## Search over biaxial strain in the (001) plane for a target band gap of AlB7N8 (Cm)

It is to be determined at which biaxial strain in the (001) plane the band gap of AlB7N8 (Cm) is 3.693 eV, with a tolerance of 0.005 eV. PBE calculations in VASP are used for this. The runs are limited to 0, +1, +2 and +3 %, and no other settings can be calculated.

A first run was made at 0 %, giving 3.597 eV. The first run was made at an end of the available range, and the value obtained was too low. Only settings on one side therefore remain, and +2 % is used next. A value of 3.684 eV is obtained. The direction of the last step was correct, but it did not go far enough. At +3 %, further on, 3.707 eV was obtained. The target of 3.693 eV lies between the results for +2 % and +3 %, which are neighbouring settings, but neither result is within the tolerance. The closest result, 3.684 eV, is obtained with +2 %. A straight line between the two results reaches the target at about +2.4 %.